At what share of Sr replaced by Ba does the volume per atom of SrS (rock salt) reach 33.60 Å³, to within 0.30 Å³? In this example we answer that question with PBE calculations in GPAW 26.7.0. Runs are possible at 0, 25, 75 and 100 %, and at no other settings in between or beyond these.

Our first calculation is at 25 %. The result is 29.39 Å³. We are below the target, and we cannot tell from one result which way to go. A run at 75 % gives 32.19 Å³.

The direction was right and the step too small, so we try 100 % next. It gives 33.46 Å³. That is close enough to the target of 33.60 Å³, and we can stop.